## On the strain along [100] under uniaxial stress required for a given volume per atom in Pb2TeS (P4/mmm)

Using VASP and LAK, a series of runs was performed on Pb2TeS (P4/mmm) to locate the strain along [100] under uniaxial stress at which its volume per atom equals 32.933 Å³ within 0.020 Å³. Results can be obtained at -1.5, -0.75, 0, +0.75 and +1.5 %, but not at intermediate or further settings.

A first calculation at +1.5 % gives a value of 33.249 Å³. The result up to this point is too high. Given that stretching a crystal usually gives it more volume, the setting 0 % is taken next, and it gives 33.039 Å³. Fitting a straight line to the two most recent points suggests about -0.76 %. The closest setting that can be used is -0.75 %, where the result is 32.933 Å³. The tolerance is satisfied with this run, which concludes the search after three runs.